# A crystal with a chosen minimum direct gap among crystals that contain silicon

Among 12 crystals that contain silicon, the task is to find one with a minimum direct gap of 4.3 eV, within 0.2 eV. Candidates were run with HSE06 in the unnamed plane-wave code, one by one.

Earlier calculations give the following values of volume per atom for the candidates.

```
candidate,volume per atom (Å³)
CdAg2SiS4 (I-42m),22.50
CdSiO3 (R-3),10.32
Mg2SiGeSe6 (R3),21.69
Cd2Si2AsP3 (C2),21.89
Hf2SiGeO8 (I-4m2),11.21
Ru4Si3Ge (R3),13.15
Sr6SiGeO2 (P4/mmm),25.59
Cu2HgSiTeSeS2 (Cm),22.47
CdCu2SiSe2S2 (Fmm2),21.03
Ca6SiGeO2 (P4/mmm),20.89
La2CdSiO6 (R-3),12.27
SiC (P6_3mc),10.28
```

The choice is guided by earlier results for crystals that contain silicon. In these, crystals with a larger volume per atom mostly have a smaller minimum direct gap.

Starting with Ru4Si3Ge, the calculated minimum direct gap is 0.8 eV. The value falls short, which points to a crystal with a smaller volume per atom. Next is SiC (10.28 Å³), giving 4.1 eV. That settles it. This crystal is the one looked for, after two runs in total.